On the biaxial strain in the (001) plane required for a given volume per atom of SrZn2Ge2 (I4/mmm)

To find the biaxial strain in the (001) plane at which SrZn2Ge2 (I4/mmm) has a volume per atom of 20.015 Å³ (within 0.050 Å³), I ran a series of r2SCAN calculations in VASP 6.6.1. The available settings are limited to -2, -1, 0, +1 and +2 %, so the answer has to be taken from among these.

At 0 %, the calculation gives 20.286 Å³.

At this point the result is too high. It is known that stretching a crystal usually gives it more volume, so the search moves to -1 %. This gives 20.047 Å³.

That is close enough to the target of 20.015 Å³, and the search concludes after two runs.